This section asks which share of Cl replaced by Br gives AgCl (rock salt) a density of 5.82 g/cm³, within 0.04 g/cm³, and answers it with r2SCAN calculations in the unnamed code. Calculations can be done at 0, 25, 50, 75 and 100 % and at no other setting.

At 75 %, the first run gives 6.24 g/cm³. Too high as it stands, the result leaves the direction open, so a second run is made at 100 %, giving 6.44 g/cm³. By a linear estimate from the last two runs, the target lies at about 23 %. The next run is at 25 %, the nearest available setting, and gives 5.81 g/cm³. With this value the target of 5.82 g/cm³ is met, and no further run is needed.